### Finding the right share of Y replaced by In for a chosen mean nearest-neighbour distance in Y3AlO6 (R3)

We look for the share of Y replaced by In that gives Y3AlO6 (R3) a mean nearest-neighbour distance of 2.032 Å, within 0.002 Å. Each run is an r2SCAN calculation in VASP. Runs were possible at a fixed set of settings only. These were 0, 33.3, 66.7 and 100 %.

A first calculation at 100 % gives 1.994 Å. With 66.7 %, the value is 2.008 Å. This setting comes next because the first run, at one end of the range, gave a value that was too low. Only one side was left to try. Draw a straight line through the last two points. It reaches the target near 10 %. At 0 %, the nearest option, the result is 2.033 Å. This is close enough to the target of 2.032 Å. The search stops after three runs.